We wanted to find the biaxial strain in the (001) plane at which the volume per atom of TaNbSe8 (P422) came to 22.39 Å³, within 0.05 Å³, and answered this with PBEsol calculations in VASP. Calculations were limited to the settings 0, +0.8, +1.6 and +2.4 %.

We began at 0 % and obtained 22.10 Å³.

At this stage the value was too low. It is known that stretching a crystal usually gives it more volume. The search therefore continued with +0.8 %, and the result was 22.42 Å³. The result was close enough to 22.39 Å³, within the tolerance, and the search stopped here.